This search looks for the pressure that brings the density of Cu2AgSn (F-43m) to 9.258 g/cm³, within 0.060 g/cm³, using PW91 in GPAW 26.7.0. Possible settings: 0, 4, 8 and 16 GPa only.

At 0 GPa the result is 8.899 g/cm³.

Next run: 4 GPa, chosen because the value is too low and pressure raises the density. It gives 9.253 g/cm³.

Close enough to 9.258 g/cm³, and the search stops here.